### Finding the biaxial strain in the (0001) plane that gives Zn2SeS (P3m1) a target volume per atom

For Zn2SeS (P3m1), the volume per atom should come to 20.629 Å³, within 0.030 Å³. Calculations with PBEsol in Quantum ESPRESSO 7.5 determine the biaxial strain in the (0001) plane needed. Calculations are available only at the following settings: -1.5, -1, -0.5 and 0 %.

We start at 0 % and obtain 20.707 Å³. So far the result is too high. It is known that stretching a crystal usually gives it more volume. The search therefore continues with -0.5 % and obtains 20.566 Å³. The search ends without a match. Settings -0.5 % and 0 % are neighbours, and their results enclose the target of 20.629 Å³, yet both miss the tolerance. Closest is -0.5 % at 20.566 Å³. Linear interpolation places the target near -0.28 %.